Searching among crystals that contain gallium for a target formation energy

Here the question was which of 11 crystals that contain gallium reaches a formation energy of −1.757 eV/atom, to within 0.080 eV/atom. The candidates were done one after another with PBE+U in VASP 6.6.1.

Here is the volume per atom of each candidate, taken from earlier calculations:

| candidate | structure | volume per atom (Å³) |
|---|---|---|
| KGaNiF6 | Imma | 15.17 |
| Eu3Ga2Fe6 | Im-3m | 17.44 |
| Li2Mn3GaO8 | P2/c | 10.42 |
| Ga2InFe3O9 | Cmcm | 11.33 |
| Mn4GaInO7 | P6_3/mmc | 13.36 |
| Zn4GaCoO7 | P6_3/mmc | 11.71 |
| Li3Mn2GaO6 | C2/m | 9.54 |
| GaInNi2O5 | P6_3/mmc | 11.92 |
| Eu2Ga7Ag | P-4m2 | 21.44 |
| Gd2Ga2Fe15C3 | R-3m | 12.48 |
| EuAl3GaRh | Pmma | 19.24 |

The choice is guided by earlier results for crystals that contain gallium: in those, a larger volume per atom mostly came with a higher formation energy. For the first run I took Li2Mn3GaO8, and the result is −2.123 eV/atom. This is less than the target, which points toward a larger volume per atom. GaInNi2O5, with 11.92 Å³, gives −1.454 eV/atom. A straight line through the last two results puts the target at a volume per atom of about 11.24 Å³. Of the crystals left, Ga2InFe3O9 comes nearest (11.33 Å³), and it gives −1.868 eV/atom. Since the value falls short, the next candidate is Zn4GaCoO7, whose volume per atom of 11.71 Å³ is larger. The result is −1.725 eV/atom. This crystal is the answer, since its result is within the tolerance of the target.